InSe (P-6m2): minimum direct gap against strain along [0001] under uniaxial stress

At what strain along [0001] under uniaxial stress does the minimum direct gap of InSe (P-6m2) equal 0.950 eV to within 0.009 eV? This is determined by r2SCAN+D3(BJ) calculations in the unnamed code. Calculations are available only at the following settings: 0, +0.8, +1.6 and +2.4 %.

The search begins at 0 %, where the value obtained is 0.830 eV. An extreme setting was used first and gave a value below the target. The search is thus confined to the settings on the opposite side, of which +0.8 % is taken next. It yields 0.889 eV. A straight line through the two most recent runs puts the target at roughly +1.63 %. The next run uses +1.6 %, the closest possible setting, and yields 0.949 eV. The deviation from 0.950 eV is within the tolerance. The search is complete after three runs.